**Screen of crystals of space group Pmm2 by maximum zone-centre phonon frequency without LO shift**

The target is a maximum zone-centre phonon frequency without LO shift of 1058.8 cm⁻¹, with a tolerance of 30.0 cm⁻¹, among 13 crystals of space group Pmm2. Each candidate is calculated in turn with SevenNet-l3i5 in SevenNet.

For each candidate, the mean nearest-neighbour distance is already known from earlier calculations:

| candidate | mean nearest-neighbour distance (Å) |
|---|---|
| CrW3O12 | 1.82 |
| TiVN2 | 2.08 |
| Zr2TeN | 2.54 |
| MgHgTeSe | 2.71 |
| Cu3Pd3Sn2 | 2.70 |
| Ca2In2O5 | 2.10 |
| Cu5PdSn2 | 2.66 |
| Fe4Co3Ni | 2.44 |
| ScNbPb2O6 | 2.06 |
| CuAg2Sb | 2.85 |
| Al3GaSb2As2 | 2.57 |
| Si4Ge3Sn | 2.45 |
| W3SeO12 | 1.83 |

Earlier results for crystals of space group Pmm2 show that those with a larger mean nearest-neighbour distance mostly have a lower maximum zone-centre phonon frequency without LO shift. This guides the choice of candidates. For Zr2TeN, the first candidate, the result is 335.2 cm⁻¹. With the result too low, CrW3O12 follows, having a smaller mean nearest-neighbour distance of 1.82 Å. It gives 1038.0 cm⁻¹. Here the search is complete. This is the crystal that matches 1058.8 cm⁻¹.